We screened 8 crystals of space group P-6m2 for a formation energy of −0.430 eV/atom, within 0.080 eV/atom, by calculating one candidate at a time with PBE in the unnamed code. Earlier calculations had provided the mean nearest-neighbour distance for every candidate, as summarised in the following table.

```
candidate    mean nearest-neighbour distance (Å)
SiGe3                                      2.439
La2ScAlO6                                  2.060
ScAlBi2O6                                  2.064
Sc2Mn2N3Cl3                                2.200
Co4PtGe                                    2.416
Al2CuAuO4                                  1.937
La2BeSb2S                                  2.714
Mn6PtIr                                    2.434
```

Candidates were chosen according to earlier findings for crystals of space group P-6m2, in which a larger mean nearest-neighbour distance mostly accompanied a higher formation energy. First, −1.951 eV/atom was obtained for Al2CuAuO4. This result was too low, so a crystal with a larger mean nearest-neighbour distance was taken next: Sc2Mn2N3Cl3, with 2.200 Å, gave −0.828 eV/atom. Since the value fell short of the target, the next candidate was chosen with a larger mean nearest-neighbour distance. The calculation for Co4PtGe (2.416 Å) yielded 0.035 eV/atom. The search terminated after three runs without identifying the wanted crystal. Its mean nearest-neighbour distance was constrained by the results and the guiding rule to lie between 2.200 Å and 2.416 Å, yet the untried candidates all lay outside this range. The result closest to it was −0.828 eV/atom, obtained for Sc2Mn2N3Cl3.